Here the task is to find, among 11 crystals that contain magnesium, a crystal whose minimum direct gap is 3.058 eV, with a tolerance of 0.100 eV. Each candidate is calculated separately with r2SCAN, running VASP. The crystal structures had been relaxed beforehand with a different method, PBE.

What I have to start with is the mean atomic mass of each candidate, listed below.

```
candidate	mean atomic mass (u)
MgSeO4 (Cmcm)	27.9
MgTiO3 (I4/mcm)	24.0
MgCdC2O6 (R-3)	25.7
Mg2Al2O5 (P-1)	20.3
Mg5TeSe4 (I-4m2)	56.5
Ca2MgZn3O6 (R3)	33.0
Mg3Bi2 (P-3m1)	98.2
BaMg2Sb2 (P-3m1)	85.9
MgPb4Te2Se3 (R3m)	134.5
Mg2SnO4 (Pbam)	33.0
MgCdPb2O6 (R3)	64.7
```

Within crystals that contain magnesium, earlier results point to a trend: the mean atomic mass and the minimum direct gap mostly move in opposite directions. I choose the next candidate with this in mind. For Ca2MgZn3O6, the first candidate, I find 2.182 eV. The result is too low. The next candidate should have a lower mean atomic mass, so I take MgTiO3, with 24.0 u, and obtain 2.636 eV. Since the value lies below the target, I choose a crystal with a lower mean atomic mass. This is Mg2Al2O5 (20.3 u), which gives 4.012 eV. After three runs, I have to stop the search here. From the results so far and the rule that guided it, the crystal I want should have a mean atomic mass between 20.3 u and 24.0 u, but none of the candidates I have not yet tried falls in that range. The closest I came was MgTiO3, with 2.636 eV.